At which biaxial strain in the (001) plane does SnO2 (P4_2/mnm) have a density of 6.643 g/cm³, within 0.020 g/cm³? To be answered by MACE-MPA-0 calculations in MACE. Runs are available only at -2, -1, 0, +1 and +2 %.

Initial setting +1 %, result 6.571 g/cm³.

-1 % was chosen next because stretching a crystal usually lowers its density and the value so far is too low. It gives 6.739 g/cm³.

Estimate by straight line: +0.1 %. Next run at 0 %: 6.656 g/cm³.

This is within the tolerance around the target of 6.643 g/cm³, so the search ends here after three runs.